The share of N replaced by C at which ScN (rock salt) reaches a target lattice parameter a

We sought the share of N replaced by C at which the lattice parameter a of ScN (rock salt) reaches 4.6399 Å, within 0.0060 Å, using MACE-MPA-0 calculations in MACE. No setting other than 0, 25, 50, 75 and 100 % is accessible to the calculations.

The starting point was 75 %, which gave 4.6532 Å.

The value was too high, but one run cannot show the direction. We therefore ran a second calculation at 50 % and obtained 4.6223 Å.

The search ends without a suitable setting. The neighbouring settings 50 % and 75 % bracket the target of 4.6399 Å. Both results lie outside the tolerance. The nearer result is 4.6532 Å, obtained at 75 %. Linear interpolation places the target at about 64 %.